The search covers 11 crystals of three elements. The target is a band gap of 0.51 eV with a tolerance of 0.07 eV, and each candidate is calculated singly with PW91 in GPAW 26.7.0. The crystal structures were relaxed beforehand with PBE. For each candidate the mean atomic mass is known in advance, as listed below.

| candidate | structure | mean atomic mass (u) |
|---|---|---|
| LiNbO3 | R-3c | 29.57 |
| LiAgSn2 | P-3m1 | 88.06 |
| CuAg3Br4 | P-43m | 88.35 |
| Ga6AsP5 | P3m1 | 54.01 |
| TiTaSi2 | Cmmm | 71.25 |
| MgZn2O3 | Imm2 | 33.84 |
| TaRuN2 | P-6 | 77.51 |
| ScNiBi | half-Heusler | 104.21 |
| SnPS3 | P2_1/c | 49.17 |
| Ta3Al3C5 | P6_3/mmc | 62.17 |
| Au4SeS | Amm2 | 149.82 |

Earlier results for crystals of three elements show that the mean atomic mass and the band gap mostly move in opposite directions. This trend guides the choice of candidates.

The search starts with ScNiBi, which gives 0.19 eV. The target lies above this value. The next crystal should have a lower mean atomic mass, and CuAg3Br4, at 88.35 u, is chosen. Its result is 0.54 eV. This crystal is therefore the one sought, and the search ends.